Among 12 crystals of four elements, we looked for a crystal with a formation energy of -1.3570 eV/atom, within 0.0800 eV/atom. Each candidate was calculated separately with PBEsol in VASP 6.6.1. The volume per atom of each candidate was already known from earlier calculations and is listed below.

| candidate | structure | volume per atom (Å³) |
|---|---|---|
| Hg3PbTe2Se2 | Cm | 33.133 |
| Ga4Sb2AsP | P3m1 | 24.890 |
| Bi3SbTe4Se2 | Cm | 31.412 |
| In2Au3Pd2Ge3 | P2/m | 18.535 |
| TaNb4VN6 | P-62m | 10.298 |
| LaSc2AlO6 | Pmn2_1 | 11.817 |
| ZrTaSiGe | Pmm2 | 16.976 |
| LiCu4As2P | P4/mmm | 18.935 |
| Mg4Ag4Sb3As | P-43m | 21.900 |
| SnPb4Se2S3 | I4/mmm | 26.420 |
| ZrNbSn2O6 | Pmm2 | 13.868 |
| ScAlIn2N4 | Cmmm | 11.267 |

We used a trend seen in earlier results for crystals of four elements: a larger volume per atom mostly went with a higher formation energy.

First, In2Au3Pd2Ge3 was calculated, giving a formation energy of -0.1404 eV/atom. That was too high, so a crystal with a smaller volume per atom came next: TaNb4VN6, whose volume per atom was 10.298 Å³. It gave -1.3550 eV/atom. This was the crystal we had been looking for, and the search ended there.